**A target formation energy among crystals that contain calcium**

Target: a formation energy of -2.64 eV/atom, within 0.10 eV/atom. Candidates: 12 crystals that contain calcium. Each is calculated in turn with PBE, using SIESTA.

Each candidate's mean atomic mass, known in advance, is given below.

```
candidate,mean atomic mass (u)
SrCa2Zr3O9 (P4/mmm),39.03
Ca3ZnO4 (Imm2),31.20
Ca2Ge (P6_3/mmc),50.93
CaNiCl5 (C2/c),39.43
Ca3Au (Pnma),79.30
BaCaRu2O6 (P4/mmm),47.55
Ca4BrClF6 (Pm),32.47
Ca2LiGe (F-43m),39.93
Ca2PF (R-3m),32.53
SrCaTiRuO6 (Pmmm),37.26
CaZr2PbO6 (Pmm2),52.57
Ca4Li2CdHg (R-3m),60.90
```

Since earlier results for crystals that contain calcium mostly pair a higher mean atomic mass with a higher formation energy, the search is guided by the mean atomic mass. For Ca4Li2CdHg, the first candidate, the formation energy is -0.27 eV/atom. The value exceeds the target, so the choice moves to a lower mean atomic mass. Ca2PF (32.53 u) gives -2.11 eV/atom. Too high, so next a crystal with a lower mean atomic mass: Ca3ZnO4, at 31.20 u. It gives -2.58 eV/atom. This crystal meets the target -2.64 eV/atom, and the search ends.